### Finding the pressure that gives ZrTiN2 (R-3m) the wanted lattice parameter a

To find out at which pressure the lattice parameter a of ZrTiN2 (R-3m) equals 3.1398 Å within 0.0040 Å, a series of PBE runs was made in VASP 6.6.1. Keep in mind that results exist only at 0, 5, 10 and 20 GPa.

At 10 GPa, the first result is 3.1016 Å.

The value so far is too low. Since pressure usually shortens the lattice parameters, the next setting to try is 0 GPa, which gives 3.1409 Å. That is within the tolerance, so the search stops here.